We look among 12 films that contain boron for one with an ionisation energy of 5.198 eV, within 0.100 eV. The ionisation energy is calculated for one candidate at a time, with LDA in VASP 6.6.1. All geometries had been optimized with PBE before this work.

For each candidate, the band gap is known from earlier calculations. The values are as follows.

```
candidate      crystal structure                     film  band gap (eV)
AlB2N3(100)                 Imm2                    4.1 Å            1.1
LiBC(11-20)             P6_3/mmc                    5.5 Å            0.8
Ca3BN3(110)               P4/mmm                   12.6 Å            0.7
B7P5N2(110)                    –   11 Å, N at the surface            0.3
BP(10-10)               wurtzite                    8.3 Å            0.7
BN(110)              zinc blende                   10.3 Å            2.4
LiGeBO4(100)                 I-4                    9.1 Å            3.2
AlBAs2(11-20)                R3m                   16.7 Å            0.2
AlBN2(11-20)                P3m1                    8.6 Å            2.7
B2PN(11-20)                  R3m                    8.7 Å            0.2
LaBO3(010)                P2_1/m                   10.3 Å            3.7
B7As2P5(110)                   –  11 Å, As at the surface            0.2
```

In earlier results for films that contain boron, a higher ionisation energy mostly comes with a larger band gap. Candidates are chosen with this in mind. First, AlBN2(11-20): the ionisation energy is 5.430 eV. This is too high, so a crystal with a smaller band gap is next: BN(110), with 2.4 eV. It gives 6.952 eV. Against expectation, BN(110) moved the result away from the target. Band gap is only part of the picture. The search continues. Since the value is too high, we try B7P5N2(110). Its band gap of 0.3 eV is smaller. The result is 5.242 eV. This is the crystal sought. In total, three runs were made.